**Determination of the biaxial strain in the (001) plane at which HfTiO4 (I-4m2) attains a target volume per atom**

It was to be determined at which biaxial strain in the (001) plane the volume per atom of HfTiO4 (I-4m2) comes to 12.963 Å³ within 0.010 Å³. Calculations were performed with SIESTA at the PBE level. The accessible settings are restricted to -0.75, 0, +0.75 and +1.5 %, and no runs are possible at any other value.

The first run, at +0.75 %, gave 13.071 Å³.

A value that is too high has been obtained up to this point. Since stretching a crystal usually gives it more volume, the setting 0 % is selected next, and the result is 12.999 Å³.

The last step went in the right direction but not far enough. The next run was therefore made further on, at -0.75 %, and gave 12.942 Å³.

The search is ended without a suitable setting. For the neighbouring settings -0.75 % and 0 %, results on either side of 12.963 Å³ were obtained, and neither lies within the tolerance. The nearest result, 12.942 Å³, was given by -0.75 %. Linear interpolation between the two places the target at about -0.47 %.